**Matching a wanted band gap within crystals of four elements**

Which of these 12 crystals of four elements has a band gap of 4.11 eV, within 0.20 eV? We calculate the band gap one candidate at a time with HSE06@PBE in GPAW. For the geometry, we relied on structures relaxed earlier with PBEsol.

The mean atomic mass is already known for every candidate and is listed below.

```
candidate   structure  mean atomic mass (u)
Mg2HgSe2S       I-4m2                 73.20
AlGaB2O6          R32                 21.43
RbLiTa2O6        Pmm2                 55.03
Na2ZnSiO4      C222_1                 25.43
Na2In2GeS6         Cc                 49.15
CdPbS2O6           Pm                 47.97
KYZr2O6        P4/mmm                 40.64
Cs3BiSbBr9       P3m1                103.47
HfGeSn2As4         Cm                 98.53
ZrHfC2O8        I-4m2                 35.14
Cs2TaNbO6        Pmm2                 63.57
ZrHfGe2O8          Cm                 45.25
```

Among crystals of four elements, a higher mean atomic mass has mostly gone with a smaller band gap in earlier results, so that is our guide here. We began with ZrHfGe2O8, whose band gap comes out at 5.41 eV. To bring the value down to the target, we chose a crystal with a higher mean atomic mass, namely Cs2TaNbO6 at 63.57 u. The result is 3.87 eV. From the last two points, a straight line suggests a mean atomic mass of about 60.71 u. We picked RbLiTa2O6, the closest remaining candidate at 55.03 u, and got 3.99 eV. With that, we have found the crystal we wanted, and no further candidates need checking.